Out of 8 crystals of space group P4/nmm, I wanted one whose effective electron mass came to 0.32 mₑ within 0.01 mₑ. I ran PBE+D3(BJ) calculations in the unnamed code, one candidate after another. I started from the band gap values that earlier calculations had produced for the candidates:

| candidate | band gap (eV) |
|---|---|
| LaBiS2O | 0.88 |
| SrIF | 4.39 |
| ZnSnO2 | 1.31 |
| BaO | 3.50 |
| BaSnF4 | 3.56 |
| SrO | 3.19 |
| MgZnSn2O4 | 1.40 |
| PbO | 1.27 |

For crystals of space group P4/nmm, a larger band gap had mostly gone with a larger effective electron mass in earlier results. I chose candidates with that in mind. The search began with MgZnSn2O4, for which I got 0.41 mₑ. The result was above the target, so the next candidate needed a smaller band gap. I chose LaBiS2O (0.88 eV), which gave 0.26 mₑ. A linear estimate from the previous two results put the target at a band gap near 1.09 eV. Next was PbO, whose band gap of 1.27 eV was the closest left, and it came out at 0.32 mₑ. With this crystal inside the tolerance, the search was complete after three runs.